At which share of Si replaced by Sn does WSi2 (P6_222) reach a lattice parameter a of 4.6020 Å, within 0.0070 Å? r2SCAN calculations in the unnamed plane-wave code answer this. The search is restricted to the settings 0, 2.78, 5.56 and 16.67 %.

The first run, at 16.67 %, gives 4.7213 Å. With the extreme setting the value is too high, which leaves settings on one side only. 5.56 % comes next and gives 4.6228 Å. A straight line through the last two runs reaches the target near 3.2 %. The nearest available setting, 2.78 %, gives 4.6007 Å. The result is close enough to 4.6020 Å, so the search is complete after three runs.

The table lists every run above in order of execution.

| share replaced (%) | a (Å) |
|---|---|
| 16.67 | 4.7213 |
| 5.56 | 4.6228 |
| 2.78 | 4.6007 |